The question is which pressure brings the band gap of H5SeC9ClO (P-1) to 1.229 eV, within 0.010 eV. Each run uses SCAN+rVV10 in VASP. Structural relaxation used a different method, r2SCAN+D3(BJ). Only the settings 0, 1, 2 and 4 GPa are available for runs.

The first run, at 0 GPa, gives 1.311 eV. The first run used the extreme setting and gave a value that is too high, so only settings on one side remain. The next is 1 GPa, which gives 1.233 eV. That is close enough to 1.229 eV, within tolerance, so no further run is made.